We look for a crystal with an ionisation energy of 4.771 eV, give or take 0.040 eV, among 11 films that contain germanium. The calculations use PBE in GPAW and are done for one candidate at a time.

For each candidate, the band gap is available from earlier calculations, as listed here.

```
candidate         crystal structure              film  band gap (eV)
Sc2GeTe2Se2(010)               Imm2             8.7 Å          0.682
SiGe3(10-10)                 P6_3mc   7.0 Å, H-capped          1.028
Si4GeC3(010)                     Cm             6.4 Å          0.645
SiGe(11-20)                   P-3m1   7.9 Å, H-capped          1.434
Si7Ge(010)                     Cmm2  14.2 Å, H-capped          0.491
TiGeO4(010)                    Cmmm             6.5 Å          1.801
Si4Ge(100)                     C2/m  11.3 Å, H-capped          1.144
SiGe2Sn(11-20)                 P3m1   6.2 Å, H-capped          1.738
MgGeN2(010)                  Pna2_1            10.0 Å          2.089
GeSn2C(11-20)                   R3m             4.0 Å          0.498
Na2ZnGeO4(010)                 C2/m             7.6 Å          1.322
```

Among films that contain germanium, a larger band gap mostly goes with a higher ionisation energy, according to earlier results. This helps us choose the next candidate.

We start with MgGeN2(010). The calculation gives 5.487 eV. Too high. We therefore choose SiGe2Sn(11-20), whose band gap is smaller (1.738 eV), and find 5.033 eV. A straight line through the last two results puts the target at a band gap of about 1.535 eV. Of the remaining crystals, SiGe(11-20) comes nearest (1.434 eV), and it gives 4.768 eV. That matches the target of 4.771 eV, and the search is complete.